Search over biaxial strain in the (0001) plane for a wanted strain normal to the plane in Ga8AsP7 (R3)

Search over biaxial strain in the (0001) plane for Ga8AsP7 (R3), target strain normal to the plane 1.475 % within 0.200 %, using SevenNet-l3i5 in SevenNet 0.13.0. Only -2, -1, +1 and +2 % are available as settings.

Beginning at +2 %: −1.779 %. The result so far is too low, and a crystal that is stretched in a plane usually gets thinner across it. +1 % is therefore next and gives −0.901 %. A straight line through the last two runs reaches the target near −1.7 %. The nearest available setting is −2 %, which gives 1.844 %. The target lies between the results at −2 % and +1 %, so next is −1 %: 0.906 %. The search ends with no setting in tolerance. The results for the neighbouring settings −2 % and −1 % bracket the target of 1.475 %. −2 % comes closest, at 1.844 %. Interpolating linearly between them gives about −1.6 %.